### Matching a prescribed longitudinal speed of sound within crystals of two elements

Among 10 crystals of two elements, one with a longitudinal speed of sound of 3.750 km/s within 0.100 km/s is sought. Candidates are calculated one after another using SevenNet-l3i5 in SevenNet.

Earlier calculations give the mean nearest-neighbour distance of each candidate, as listed in the following table.

```
candidate   structure  mean nearest-neighbour distance (Å)
MnZn3      Cu3Au type                               2.7049
VMn2         P6_3/mmc                               2.3563
FeRu             C2/m                               2.5282
SiSn             Pmma                               2.5101
SnTe2           Fd-3m                               2.9859
GeSn             Pmma                               2.5939
Ni5Pt            C2/m                               2.4897
IrRu            P-3m1                               2.6797
SrMg        CsCl type                               3.6291
ScAl3      Cu3Au type                               2.9110
```

In earlier work on crystals of two elements, crystals with a larger mean nearest-neighbour distance were mostly found to have a lower longitudinal speed of sound. The search uses this tendency to select candidates.

Calculated first, MnZn3 has a longitudinal speed of sound of 4.239 km/s. Since the result is too high, ScAl3 is chosen next for its larger mean nearest-neighbour distance (2.9110 Å). Its calculation yields 6.605 km/s. Against the expected trend, ScAl3 gives a result further from the target. The mean nearest-neighbour distance is evidently not the only factor, and the search goes on. A result above the target calls for a crystal with a larger mean nearest-neighbour distance. The next candidate, SrMg (3.6291 Å), gives 3.761 km/s. This crystal thus meets the target of 3.750 km/s within the tolerance and ends the search after three runs.